Setting the band gap of SrZrO3 (Pnma): a search over share of Sr replaced by Ba

The question is which share of Sr replaced by Ba brings the band gap of SrZrO3 (Pnma) to 3.745 eV, within 0.030 eV. Calculations with PBE in Quantum ESPRESSO 7.5 answer it. The available settings are limited to 0, 25, 50, 75 and 100 %.

Starting at 75 %, the calculation gives 3.344 eV. The value is too low, and one run does not show the direction. A second run at 100 % gives 3.185 eV. The value moved away from the target, so the next run is on the other side, at 25 %. It gives 3.572 eV. The step was in the right direction but too small. At 0 %, further along, the result is 3.736 eV. The target is 3.745 eV, and this result is within tolerance. The search ends after four runs.